The aim here is to find the pressure at which the density of LuGaSn (Imma) reaches 8.88 g/cm³, within 0.03 g/cm³. The calculations use PBE in GPAW 26.7.0. Only the settings 0, 1.5, 3 and 4.5 GPa were available for the calculations.

The first run, at 0 GPa, gives 8.63 g/cm³.

The value so far is too low. Since pressure raises the density, the next setting should lie on the side that corrects this, so we try 1.5 GPa, which gives 8.86 g/cm³. Since the result now agrees with the target within the tolerance, no further runs are needed.